# Finding the biaxial strain in the (0001) plane that gives Cd2TeSe (R3m) a set volume per atom

We want to find the biaxial strain in the (0001) plane at which the volume per atom of Cd2TeSe (R3m) reaches 32.311 Å³, within 0.090 Å³. We answer this with calculations using PBE in VASP 6.6.1. The runs are limited to -2.4, -1.2, 0, +1.2 and +2.4 %.

We begin with a run at +2.4 %. It gives 33.926 Å³. The value so far is too high. We know that stretching a crystal usually gives it more volume. So the next run used 0 %. It gave 32.968 Å³. Fitting a straight line to the last two runs, we expect the target at about -1.6 %. We run at -1.2 %, as close as we can get. The result is 32.492 Å³. The result moved toward the target but fell short. We take a further step, to -2.4 %, and get 32.018 Å³. The settings -2.4 % and -1.2 % are neighbours. The target of 32.311 Å³ lies between their results. Neither result is within the tolerance. The closest one is -1.2 %, with 32.492 Å³. A straight line between the two results reaches the target at about -1.7 %.

All the runs described above are listed here in order.

```
strain (%)  volume per atom (Å³)
2.4                       33.926
0                         32.968
-1.2                      32.492
-2.4                      32.018
```